Using r2SCAN+D3(BJ) in GPAW, I searched for the pressure at which GaIn2Se2S2 (P3m1) has a volume per atom of 23.463 Å³, within 0.200 Å³. As for the grid, it covers 0, 2, 4 and 8 GPa and nothing in between, since no other settings could be run.

First try: 0 GPa, which gives 25.465 Å³. Given that pressure lowers the volume per atom and that the result is too high, 2 GPa is next. That run returned 24.319 Å³.

The last two results, joined by a straight line, hit the target at roughly 3.5 GPa. So next is 4 GPa, giving 23.470 Å³. Close enough: the result is within tolerance, and three runs were needed in total.